Density of AlIn3As3P (Pm) as a function of pressure

Calculations with PBE in CP2K 2026.2 are carried out at several settings of pressure in order to determine where the density of AlIn3As3P (Pm) reaches 5.00 g/cm³, within 0.02 g/cm³. The set of admissible settings is restricted to 0, 1.5, 3, 4.5 and 6 GPa.

The first run, at 0 GPa, gives 4.77 g/cm³. With the value too low, the relation that pressure raises the density determines the side on which to continue. The run at 3 GPa returns 5.01 g/cm³. The result matches the target within the tolerance, and the workflow stops after two runs. From the runs on either side, the setting that gives exactly 5.00 g/cm³ is estimated by interpolation to be about 2.88 GPa.